At which biaxial strain in the (0001) plane does the mean nearest-neighbour distance of Mn3CdSe4 (P3m1) come to 2.5830 Å, within 0.0006 Å? We answer this with PBE calculations in GPAW. Calculations are available only at 0, +0.8, +1.6 and +2.4 %.

The calculation at 0 %, the starting point, gives 2.5742 Å. The value so far is too low. Since stretching a crystal usually moves its atoms apart, the next run used +1.6 %, which gave 2.5827 Å. The result meets the target of 2.5830 Å within the tolerance, ending the search after two runs.